Using PBE in VASP, we calculated the work function for one candidate at a time in order to find which of 12 films with (100) faces reaches 6.14 eV within 0.04 eV.

The mean nearest-neighbour distance of each candidate, as obtained in earlier calculations, appears in the table below.

| candidate | crystal structure | film | mean nearest-neighbour distance (Å) |
|---|---|---|---|
| WSiGe(100) | Cmmm | 4.7 Å | 2.61 |
| NiSi(100) | Pnma | 5.1 Å | 2.28 |
| Ag(100) | C2/m | 8.8 Å | 2.86 |
| CoNi4Si10(100) | C2/m | 11.0 Å | 2.31 |
| Al4CuIr(100) | I422 | 12.1 Å | 2.51 |
| HfSnO4(100) | Cmmm | 3.4 Å | 2.06 |
| SrCoNiAs2(100) | I-4m2 | 8.1 Å | 2.47 |
| Ti3NiPt2Ge3(100) | I-4m2 | 6.2 Å | 2.46 |
| Mg4ZnPd(100) | C2/m | 20.2 Å | 2.77 |
| In2Au(100) | P4/nmm | 5.3 Å | 2.96 |
| AlSb(100) | I-4m2 | 5.5 Å | 2.91 |
| TiAl3(100) | I4/mmm | 11.5 Å | 2.72 |

Earlier data for films with (100) faces suggest that the mean nearest-neighbour distance and the work function vary in opposite directions: where the mean nearest-neighbour distance is larger, the work function is mostly smaller. The choice of candidates followed this pattern.

1. The initial candidate was Mg4ZnPd(100), whose work function came out at 3.21 eV.
2. Since the value was too low, HfSnO4(100) was calculated next, its mean nearest-neighbour distance of 2.06 Å being smaller. The result was 6.13 eV.

This crystal thus satisfies the target of 6.14 eV and concludes the search.